Density of GaAlAs2 (R3m) as a function of biaxial strain in the (0001) plane

For GaAlAs2 (R3m), the biaxial strain in the (0001) plane is sought that gives a density of 4.479 g/cm³, with a tolerance of 0.009 g/cm³. All runs use GFN1-xTB in tblite 0.8.0. No setting other than -1, 0, +1 and +2 % can be used in the runs.

The first run is made at +1 % and gives 4.424 g/cm³. The current result is too low. It is known that stretching a crystal usually lowers its density, so the search moves to -1 %, where the value is 4.547 g/cm³. A straight line through the last two runs reaches the target at about +0.1 %. The nearest available setting is 0 %, which gives 4.485 g/cm³. With this result inside the tolerance, the search is concluded.